**Choosing the strain along [110] under uniaxial stress at which Sr2RuSnO6 (I4/m) attains a required volume per atom**

We want the strain along [110] under uniaxial stress at which Sr2RuSnO6 (I4/m) has a volume per atom of 12.983 Å³, within 0.020 Å³. To find it, runs are made with PBEsol in VASP. Calculations can be run only at the following settings: 0, +1.5, +3 and +4.5 %.

A first calculation at +3 % yields 12.869 Å³.

The current value is too low. It is known that stretching a crystal usually gives it more volume, so the appropriate next step is +4.5 %, for which the value is 12.973 Å³. This is within the tolerance of the target, and the search is complete.